The maximum zone-centre phonon frequency without LO shift of GeSnO4 (Cmmm) as a function of pressure: locating a target value

Our question concerns GeSnO4 (Cmmm): which pressure yields a maximum zone-centre phonon frequency without LO shift of 827.77 cm⁻¹ within 2.00 cm⁻¹? We proceed by running PBEsol calculations in GPAW. Since calculations could be done at 0, 2.5, 5 and 7.5 GPa only, the question must be answered among these values.

A first calculation at 0 GPa yields 783.88 cm⁻¹. Too low at the outermost setting: the remaining candidates all lie on one side. Moving to 5 GPa, we obtain 813.47 cm⁻¹. From a straight line through the two latest points, the target should lie at roughly 7.4 GPa. A run at 7.5 GPa, the nearest setting to this, yields 827.28 cm⁻¹. Since this is within the tolerance of the target value, the search is complete after three runs.